Target formation energy in crystals of two elements

Which of 9 crystals of two elements has a formation energy within 0.080 eV/atom of -0.708 eV/atom? Candidates are calculated one by one with LDA in Quantum ESPRESSO 7.5. The mean nearest-neighbour distance of each candidate is known from earlier calculations and is listed below.

| candidate | structure | mean nearest-neighbour distance (Å) |
|---|---|---|
| HfN | rock salt | 2.2332 |
| PdAs2 | C2/c | 2.4126 |
| TaRh | P4/nmm | 2.5929 |
| ZrS | NiAs type | 2.5962 |
| NbS | P6_3/mmc | 2.3753 |
| TiN | rock salt | 2.0865 |
| TaV2 | cubic Laves | 2.6102 |
| VPt2 | Immm | 2.6529 |
| NbMo3 | Cmmm | 2.6844 |

In earlier results for crystals of two elements, the mean nearest-neighbour distance and the formation energy mostly rise together: a larger mean nearest-neighbour distance comes with a higher formation energy. This is used to select candidates.

PdAs2 is calculated first and gives -0.268 eV/atom. Above target. Next is NbS, chosen for its smaller mean nearest-neighbour distance (2.3753 Å), with the result -0.691 eV/atom. This crystal is the one that was looked for, and the search ends here.